The task is to find, among 9 crystals of space group F-43m that contain oxygen, one whose elastic constant C12 is 96 GPa to within 3 GPa. Each candidate is calculated in turn with MACE-MPA-0+D3(BJ) in MACE 0.3.16.

Before starting, it helps to look at what is already known. The volume per atom of each candidate has been calculated before and is given below.

```
candidate  volume per atom (Å³)
TiSiO4                     20.7
ZnWO4                      27.0
ZnGa4CdO8                  11.1
Mg4HfSiO8                  10.6
ZnTeO4                     27.7
Mg4TiSiO8                  10.1
ZnIn4CdO8                  13.6
SnSiO4                     22.8
ZnAl4CdO8                  10.1
```

Among crystals of space group F-43m that contain oxygen, a larger volume per atom has mostly gone with a lower elastic constant C12 in earlier results. This tells us where to look first. The first candidate is Mg4TiSiO8, and its elastic constant C12 comes out as 111 GPa. Too high. We therefore choose ZnIn4CdO8, with a larger volume per atom of 13.6 Å³, and obtain 114 GPa. The result for ZnIn4CdO8 moved away from the target, against the rule of thumb. So volume per atom is not all that counts, and we carry on with the search. Since we are above the target, we move to a larger volume per atom. The candidate is SnSiO4 (22.8 Å³), and it gives 95 GPa. This result agrees with 96 GPa within the tolerance, and the search ends with this crystal after three runs.